Which biaxial strain in the (0001) plane brings Y2CoAgBi2 (R3m) to the wanted volume per atom

To find the biaxial strain in the (0001) plane at which the volume per atom of Y2CoAgBi2 (R3m) comes to 23.29 Å³ (within 0.06 Å³), I did a series of PBEsol calculations with VASP. The setup allows runs at -2, -1, 0, +1 and +2 %, but not at any other setting.

The first run, at 0 %, gave 23.55 Å³. With the current value too high, and given that stretching a crystal usually gives it more volume, the sensible next step was -1 %. It produced 23.27 Å³. With 23.27 Å³ at -1 %, the target of 23.29 Å³ is reached, in two runs altogether. For exactly 23.29 Å³, interpolating between the runs suggests roughly -0.93 %.